**Searching films that contain indium for a given surface energy**

The candidates are 11 films that contain indium. The goal is a surface energy of 1.07 J/m², within 0.02 J/m². Each candidate is calculated separately with PBEsol in GPAW 26.7.0.

Each candidate has a mean nearest-neighbour distance from earlier calculations. These values are collected in the following table.

\begin{tabular}{lrrr}
\hline
candidate & crystal structure & film & mean nearest-neighbour distance (Å) \\
\hline
Al2InAs3(11-20) & P3m1 & 8.2 Å & 2.472 \\
InAu(110) & P4/mmm & 10.4 Å & 2.922 \\
InBi(100) & P4/nmm & 4.9 Å & 3.159 \\
GaIn2Sb3(100) & Imm2 & 6.8 Å & 2.710 \\
Ga2In2SbAs3(010) & Cm & 8.5 Å & 2.525 \\
AlIn2As3(010) & Imm2 & 18.9 Å & 2.518 \\
InAs(001) & rock salt & 8.5 Å & 2.787 \\
GaInSeS(100) & Pmn2\_1 & 5.8 Å & 2.385 \\
Ga2InTl3C3(10-10) & P-62m & 16.0 Å & 2.346 \\
Y4InN5(010) & Immm & 7.3 Å & 2.342 \\
InP(10-10) & wurtzite & 7.2 Å & 2.491 \\
\hline
\end{tabular}

Earlier results for films that contain indium show that those with a larger mean nearest-neighbour distance mostly have a lower surface energy. This guides the choice of candidates.

The search starts with InP(10-10). The result is 0.59 J/m². The value falls short of the target. A crystal with a smaller mean nearest-neighbour distance is chosen next: Y4InN5(010), at 2.342 Å. It gives 1.08 J/m². The target of 1.07 J/m² is met by this crystal. The search stops after two runs.